We want to find the thickness of a hydrogen-capped film with (110) faces at which the electron affinity of SiC (zinc blende) reaches 2.917 eV, within 0.030 eV. To answer this, we run HSE06@PBE calculations in GPAW. The crystal structures used here had been relaxed beforehand with PBE. For this question, results are available only for 6.2, 7.7, 9.3 and 10.8 Å.

We begin at 9.3 Å, which gives 2.718 eV.

The value is below the target. With only one run we cannot yet tell the direction, so we try 6.2 Å next, which gives 2.342 eV.

The last step went the wrong way, so we try 10.8 Å, on the other side. This gives 2.908 eV.

That lies close enough to the target of 2.917 eV, and the search is complete after three runs.

To close, the runs are set out below in the sequence in which they were done.

```
thickness (Å)  electron affinity (eV)
9.3                             2.718
6.2                             2.342
10.8                            2.908
```